### Band gap among crystals that contain calcium

This entry searches 14 crystals that contain calcium for a band gap of 4.15 eV, allowing a deviation of 0.20 eV. Each candidate is calculated separately with RPBE in GPAW. All structures used here were first relaxed with PBE. The candidates, together with their known mean atomic mass, are as follows:

\begin{tabular}{lr}
\hline
candidate & mean atomic mass (u) \\
\hline
Ca2TiSnO6 (P4/mmm) & 34.27 \\
CaMgWMoO8 (I-4) & 39.35 \\
CaPd2As2 (I4/mmm) & 80.55 \\
CaOsTeO2 (P4/mmm) & 77.98 \\
Ba2CaCl6 (I4/mmm) & 58.60 \\
CaSO3 (Pnma) & 24.03 \\
Ca3SbAs (Pmm2) & 63.38 \\
Ca2SeSO6 (Pmn2\_1) & 28.72 \\
Ca2PbP2 (P-4m2) & 69.86 \\
CaHfTiPbO6 (I-4) & 56.96 \\
CaMg2Sb2 (P-3m1) & 66.44 \\
CaSeO3 (Pnma) & 33.41 \\
CaOsSO2 (P4/mmm) & 58.87 \\
Ca2Sn3Pb3 (P-4m2) & 132.24 \\
\hline
\end{tabular}

The selection is guided by a trend found earlier for crystals that contain calcium: those with a higher mean atomic mass tend to have a smaller band gap. CaMg2Sb2 is calculated first and gives 0.89 eV. Being too low, this result points to a crystal with a lower mean atomic mass. The choice falls on CaSO3 (24.03 u), which yields 4.47 eV. According to a linear estimate, a mean atomic mass of approximately 27.82 u should meet the target. The nearest of the remaining crystals is Ca2SeSO6, whose mean atomic mass is 28.72 u, and the calculation gives 4.28 eV. Since this result is within the tolerance, the crystal in question is the one looked for.